This entry seeks, among 12 crystals of space group R3m, one with a shear modulus of 40 GPa, within 5 GPa. The shear modulus is calculated for one candidate at a time with PET-MAD-S 1.6 in UPET. Known values of the mean nearest-neighbour distance from earlier calculations are collected for all candidates here.

| candidate | mean nearest-neighbour distance (Å) |
|---|---|
| Tl3S3N | 2.318 |
| TaWMoC2 | 2.134 |
| Al7Sb5As2 | 2.583 |
| TiMoCN | 2.119 |
| GaIn4P5 | 2.493 |
| Al3B2As3P2 | 2.197 |
| B4SbAs2P | 2.052 |
| Si6SnC7 | 1.897 |
| InBSbAs | 2.300 |
| BSbAsP | 2.136 |
| TiTa2NbC4 | 2.209 |
| Al5Sb3P2 | 2.497 |

In earlier results for crystals of space group R3m, crystals whose mean nearest-neighbour distance is larger mostly had a lower shear modulus. The search follows this rule within the family.

A first calculation, for Al7Sb5As2, yields 30 GPa.

The value is below the target. A candidate with a smaller mean nearest-neighbour distance, GaIn4P5 at 2.493 Å, gives 33 GPa.

A straight line through the last two results puts the target at a mean nearest-neighbour distance of about 2.283 Å. Of the remaining candidates, InBSbAs comes nearest (2.300 Å) and gives 42 GPa.

That value meets the target of 40 GPa, so this crystal is the one looked for.